### Which of the crystals of space group Pm meets a target band gap?

From a pool of 14 crystals of space group Pm, one candidate at a time is calculated with SCAN in VASP 6.6.1, with the goal of finding a band gap of 0.38 eV to within 0.08 eV. The crystal structures had previously been relaxed with r2SCAN. The table below lists the previously known mean atomic mass of each candidate.

```
candidate   mean atomic mass (u)
NiCu4AgBi2                104.84
Ga6SbAs2P3                 65.24
GaInSbAs                   95.31
YScAlInN4                  41.46
NaAgH2S2                   32.83
NaAuH2S2                   47.68
GaInAsP                    72.61
PtIrSiGe                  122.00
NaCuH2S2                   25.45
Zr2TiPdSi4                 56.13
Ga2AsP                     61.34
Si11C                      26.75
TiPtIr2Si4                 92.47
Ni3Ag3Sn2                  92.14
```

The choice of candidates is guided by the observation, from earlier results for crystals of space group Pm, that a higher mean atomic mass tends to coincide with a smaller band gap.

For the first candidate, Ga2AsP, the calculated band gap is 1.36 eV.

The result is above the target, so GaInSbAs, with a higher mean atomic mass of 95.31 u, is calculated next and gives 0.00 eV.

The last two results, joined by a straight line, point to a mean atomic mass of about 85.82 u. Among the candidates left, Ni3Ag3Sn2 is nearest, with 92.14 u, and gives 0.00 eV.

As this falls short of the target, a crystal with a lower mean atomic mass is chosen next: GaInAsP, with 72.61 u, which gives 0.54 eV.

On the basis of the results obtained and the rule guiding the search, the sought crystal is expected to have a mean atomic mass between 72.61 u and 92.14 u. None of the remaining untested candidates falls within this interval, and the search therefore ends without a match after four runs. The closest result was obtained for GaInAsP, at 0.54 eV.